The pressure is varied until the mean nearest-neighbour distance of RbI (rock salt) equals 3.4296 Å to within 0.0100 Å. Each run is a calculation with r2SCAN in GPAW 26.7.0. Runs can be carried out at 0, 1.5, 3 and 4.5 GPa only.

The search begins at 0 GPa, where the result is 3.6972 Å. With the value too high, the relation that pressure usually brings the atoms closer together determines the side on which to continue. The run at 1.5 GPa returns 3.5721 Å. On a linear estimate from the last two runs, the target lies near 3.2 GPa. The closest setting available is 3 GPa, and the result there is 3.4902 Å. From the last two points, a linear estimate puts the target at roughly 4.1 GPa. Using 4.5 GPa, the nearest available setting, the calculation gives 3.4284 Å. The deviation from 3.4296 Å is within the tolerance. The search is therefore complete after four runs.